Searching among crystals of space group P3m1 that contain sulfur for a given maximum zone-centre phonon frequency without LO shift

Among 11 crystals of space group P3m1 that contain sulfur, we look for one whose maximum zone-centre phonon frequency without LO shift is 454.72 cm⁻¹, to within 7.00 cm⁻¹. Each candidate is calculated in turn with PBE+D3(BJ), using GPAW 26.7.0.

The following table gives, for each candidate, the volume per atom obtained in earlier calculations.

```
candidate  volume per atom (Å³)
Ga4TeSe2S                 25.05
ZrHfSeS3                  22.29
In4TeSe2S                 29.55
Al4TeSeS2                 24.24
Ga4Te3S                   27.81
Ga4Te2SeS                 26.48
ZnHgS2                    22.49
ZrTiS4                    20.31
HfSnSe3S                  24.12
Al4TeSe2S                 25.11
CrWSe2S2                  17.74
```

The choice is guided by what earlier results show for crystals of space group P3m1 that contain sulfur: a larger volume per atom usually comes with a lower maximum zone-centre phonon frequency without LO shift.

1. First we calculate Ga4Te2SeS, which gives 299.26 cm⁻¹.
2. This is too low, so the next candidate should have a smaller volume per atom: ZrTiS4, with a volume per atom of 20.31 Å³. It gives 364.90 cm⁻¹.
3. To bring the value up, we move to a smaller volume per atom and take CrWSe2S2, at 17.74 Å³. The calculation gives 457.09 cm⁻¹.

With this, the crystal that matches the target of 454.72 cm⁻¹ has been found.